Setting the strain along [100] under uniaxial stress to reach a wanted effective hole mass for TiGeO4 (Pmmm)

Here is a search problem. For TiGeO4 (Pmmm), at which strain along [100] under uniaxial stress does the effective hole mass come to 1.747 mₑ within 0.010 mₑ? The runs use PBE in CP2K. Only the settings -2, -1, 0, +1 and +2 % are open to us, so we work with these.

As a starting point we take 0 %, which gives 1.859 mₑ.

The value is above the target, but a single run does not show the direction. A second run at +1 % gives 1.794 mₑ.

From the last two results, a straight line suggests about +1.7 %. So we try +2 %, the nearest available setting. The result is 1.744 mₑ.

That is within the tolerance of the target, so no further runs are needed.